This section searches for the pressure that gives Mg2Si (antifluorite) a density of 2.009 g/cm³, with a tolerance of 0.007 g/cm³. All runs use r2SCAN, as implemented in VASP 6.6.1. The available settings are limited to 0, 1.5, 3 and 4.5 GPa.

A first calculation at 4.5 GPa gives 2.149 g/cm³. So far the value is too high. The next setting, 3 GPa, is chosen on the side indicated by the fact that pressure raises the density, and it gives 2.106 g/cm³.

A straight line through the last two runs reaches the target at about -0.4 GPa. The nearest available setting is 0 GPa, which gives 2.011 g/cm³. The result lies within the tolerance, so the search stops here.

Each run described above appears in the table below, in the order in which it was made.

```
pressure (GPa)  density (g/cm³)
4.5                       2.149
3                         2.106
0                         2.011
```